The runs below seek the strain along [001] under uniaxial stress at which SrTe (rock salt) has a volume per atom of 38.03 Å³, within 0.07 Å³. All of them were carried out with PBE in VASP 6.6.1. Calculations in this data set can be run only at -2.4, -1.2, 0, +1.2 and +2.4 %, and no intermediate settings are available.

At -1.2 %, the starting point, the calculation yields 37.65 Å³. The result up to here was too low. Given that stretching a crystal usually gives it more volume, the appropriate next setting was +1.2 %, and it gave 38.33 Å³. A straight line through the last two runs reaches the target at about +0.1 %. The nearest available setting is 0 %, and the run there gives 37.99 Å³. That result lies close enough to the target of 38.03 Å³, and no further runs were needed.